SiGeN2O (P2_1): minimum direct gap against thickness of a film with (100) faces

Problem: find the thickness of a film with (100) faces at which the minimum direct gap of SiGeN2O (P2_1) reaches 2.68 eV within 0.01 eV. The minimum direct gap is calculated with PBE in GPAW. Only the settings 4.8, 9.7, 14.5 and 19.3 Å can be computed.

Starting at 9.7 Å, the result is 2.83 eV.

This is too high. A single run does not show the direction of change, so a second run is made at 4.8 Å, giving 2.68 eV.

With this result the target of 2.68 eV is reached within the tolerance, and the search stops.